We want the biaxial strain in the (10-10) plane at which CoPd (R-3m) has a mean nearest-neighbour distance of 2.576 Å, with a tolerance of 0.002 Å. Each run is a PBEsol calculation in VASP. For this question, the set of allowed settings is fixed: -1.5, -0.75, 0, +0.75 and +1.5 %.

The first run, at 0 %, gives 2.604 Å. At this point the result is too high. It is known that stretching a crystal usually moves its atoms apart. Applying this, the next setting is -1.5 %, and the run gives 2.577 Å. This is within the tolerance, so the search ends.